Using MACE-MPA-0 in MACE, the bulk modulus was calculated for one candidate at a time, to find which of 13 crystals of space group Pc that contain oxygen reaches 180.9 GPa, within 6.0 GPa.

Previous calculations already provide the mean nearest-neighbour distance for all candidates. They are collected in the table.

```
candidate    mean nearest-neighbour distance (Å)
Y3InO6                                      2.22
Na2BeSiO4                                   1.82
TaAsP4O10                                   1.65
Li2GeSnN2O2                                 1.88
HfWO4                                       2.10
ZrGeO4                                      1.88
Sc3InO6                                     2.09
LuTaO4                                      1.97
HfGeO4                                      1.88
BeAg2SiO4                                   1.84
HfVO4                                       1.94
SnSiO4                                      1.75
TiNbO4                                      2.01
```

Within crystals of space group Pc that contain oxygen, the mean nearest-neighbour distance and the bulk modulus have mostly risen together in earlier results: a larger mean nearest-neighbour distance, a higher bulk modulus. That helps decide where to look.

First in line is TaAsP4O10. Its bulk modulus is 41.1 GPa.

Since the value is too low, the next candidate should have a larger mean nearest-neighbour distance. That is TiNbO4, at 2.01 Å, and it yields 164.5 GPa.

A straight-line estimate through the last two results lands at a mean nearest-neighbour distance of about 2.06 Å. Since Sc3InO6, at 2.09 Å, is closest among the rest, it was run next and gave 165.0 GPa.

That is too low, so a crystal with a larger mean nearest-neighbour distance comes next: HfWO4, with a mean nearest-neighbour distance of 2.10 Å. It gives 186.5 GPa.

That matches the target of 180.9 GPa, and the search ends with this crystal.